Candidates among crystals that contain zinc for a required minimum direct gap

The task is to find, among 13 crystals that contain zinc, one whose minimum direct gap equals 2.62 eV within 0.10 eV. Each candidate is calculated in turn with SIESTA at the PBE level.

The mean atomic mass of each candidate is already known and is listed below.

```
candidate  structure  mean atomic mass (u)
ZnHgSeS         P3m1                  94.3
ZnCd3Se4        P2_1                  89.8
ScZnGaO4         R3m                  34.9
Zn3Cd5Se8         Cm                  86.9
ZnBeS2          P3m1                  34.6
Zn3HgTe4         R3m                 113.4
ZnSiO3        Pmn2_1                  28.3
Mg2ZnO3         Immm                  27.0
MgZn2CdO4       P3m1                  41.4
Mg2Zn3O5        C2/m                  32.5
Sr2ZnMoO6       I4/m                  43.3
Ba2ZnO3         C2/c                  64.7
K4ZnBiAs         R3m                  72.2
```

The choice is guided by earlier results for crystals that contain zinc, in which the minimum direct gap is mostly smaller where the mean atomic mass is higher.

1. A first calculation is made for Zn3Cd5Se8, giving 0.68 eV.
2. Too low a value calls for a lower mean atomic mass, and MgZn2CdO4, with 41.4 u, is calculated next, yielding 0.61 eV.
3. With MgZn2CdO4, the distance to the target increases, so the mean atomic mass cannot be the only relevant quantity. The search is carried on. Since the result is too low, a lower mean atomic mass is required. The candidate Mg2ZnO3 (27.0 u) gives 3.29 eV.
4. By a straight line through the last two points, the target lies near a mean atomic mass of 30.6 u. Mg2Zn3O5, with 32.5 u, comes closest and gives 2.64 eV.

The search is ended here, since this crystal is the one sought. It was found after four runs.